Picking a crystal by its band gap from among crystals that contain lithium

My aim was a crystal with a band gap of 5.124 eV, within 0.200 eV, chosen from 10 crystals that contain lithium. I calculated each candidate's band gap in turn with PBE in FLEUR. The atomic positions and cells had been relaxed with r2SCAN before I ran these calculations.

The table gives the mean atomic mass of each candidate, which I knew beforehand:

| candidate | mean atomic mass (u) |
|---|---|
| LiCuCl2 (R-3m) | 35 |
| LiHgCl3 (cubic perovskite) | 63 |
| LiAgCl2 (R-3m) | 46 |
| LiHg2Si2 (P4/mbm) | 93 |
| Li2AuSb (F-43m) | 83 |
| LiBr (rock salt) | 43 |
| LiAuCl2 (R-3m) | 69 |
| LiAsSe2 (Cc) | 60 |
| Li2BrCl (R-3m) | 32 |
| LiAu (CsCl type) | 102 |

Earlier results offer a useful hint for crystals that contain lithium. Those with a higher mean atomic mass mostly have a smaller band gap, so I chose with that in mind.

The first candidate is LiHgCl3, and its band gap comes out as 0.000 eV. The result is below the target, so I picked Li2BrCl, whose mean atomic mass is lower at 32 u. It gives 5.157 eV. So this is the crystal the search was meant to find.